Which of 15 crystals that contain sulfur has an effective electron mass of 0.27 mₑ, within 0.02 mₑ? To find out, the effective electron mass is calculated with LDA in SIESTA for one candidate at a time. The crystal structures had been relaxed beforehand with PBEsol.

For every candidate the minimum direct gap is already known from earlier calculations. The table below collects these values.

```
candidate	minimum direct gap (eV)
KLiS2 (P6_3/mmc)	1.72
Zn6TeSe4S (P3m1)	0.45
Al2AgAuS4 (P222_1)	1.42
LiGaS2 (Pmn2_1)	1.47
Mg4Cd3Se3S4 (R3m)	1.26
HfSnS4 (I-4)	1.45
HfSO (P2_13)	3.35
Al2CdS4 (I-4)	2.87
Zn2Pb3Se2S3 (R3m)	1.00
Mg6TeSe4S (P3m1)	1.52
Zn4CdS5 (R3m)	1.63
Ga2AgAuS4 (P222_1)	0.51
NaLiS2 (C2/m)	1.55
Ga2CdS4 (I-4)	2.25
Ge2TeS (Cm)	0.46
```

Within crystals that contain sulfur, earlier results show the effective electron mass mostly rising as the minimum direct gap does, so that a larger minimum direct gap points to a larger effective electron mass. This guides the selection.

1. The search starts with Zn4CdS5. Its effective electron mass is 0.16 mₑ.
2. Below the target as it is, this result calls for a crystal with a larger minimum direct gap. The choice falls on Ga2CdS4, with 2.25 eV, which gives 0.21 mₑ.
3. Drawing a straight line through the last two points, one expects the target at a minimum direct gap of roughly 2.99 eV. The nearest remaining crystal is Al2CdS4, with 2.87 eV, which yields 0.26 mₑ.

That matches the target of 0.27 mₑ within the tolerance, so this is the crystal that was looked for.